Candidates: 14 crystals of space group I-4m2. Wanted: a maximum zone-centre phonon frequency without LO shift of 883 cm⁻¹, allowing 20 cm⁻¹. Each is calculated in turn with r2SCAN in the unnamed code. The candidates and their bulk moduli, known from earlier runs:

| candidate | bulk modulus (GPa) |
|---|---|
| ZrHf2TiN4 | 273.6 |
| PdPtGe | 175.5 |
| In5Bi2P3 | 51.8 |
| ZrGeO4 | 188.8 |
| BeCd2Se2S | 62.0 |
| Li2ScInO4 | 113.9 |
| ZrHf2TaN4 | 292.8 |
| MgHg4S5 | 58.7 |
| HfNiRuSi2 | 202.8 |
| Si4SnC5 | 206.2 |
| TiSnO4 | 186.9 |
| ZnCd2Se2S | 58.7 |
| SrTaNiAs2 | 79.0 |
| Si2Ge3Sn | 72.7 |

Earlier results for crystals of space group I-4m2 show that those with a higher bulk modulus mostly have a higher maximum zone-centre phonon frequency without LO shift. Used this to choose the next candidate.

The first crystal calculated is BeCd2Se2S, giving 486 cm⁻¹. The value is too low, so the next pick has a higher bulk modulus. Si4SnC5, with 206.2 GPa, gives 896 cm⁻¹. This crystal meets the target of 883 cm⁻¹. Search ended after two runs.